**In-plane stress of CdZnS2 (P-4m2) as a function of biaxial strain in the (001) plane**

Target: an in-plane stress of −1.9 GPa for CdZnS2 (P-4m2), within 0.2 GPa. Setting: biaxial strain in the (001) plane. Method: PBEsol in Quantum ESPRESSO 7.5. Runs can be done only at -2.4, -1.2, +1.2 and +2.4 %, and at no other settings.

We start at +1.2 %, which gives 0.8 GPa. The value so far is too high. Since more stretching needs more tensile stress, the next run uses −2.4 %, which gives −1.8 GPa. With −1.8 GPa at −2.4 %, the target of −1.9 GPa is met, after two runs.